The task was to find the pressure that brought the density of TiHgBi2O6 (P4mm) to 8.539 g/cm³, within 0.030 g/cm³. Calculations were done with PBE+D3(BJ) in VASP. Only the settings 0, 2, 4 and 6 GPa were accessible to the calculations.

We started at 0 GPa, which gave 8.294 g/cm³.

Because pressure raises the density, and the value so far was too low, we moved to 2 GPa. It gave 8.525 g/cm³. It was within the tolerance, so the search stopped there.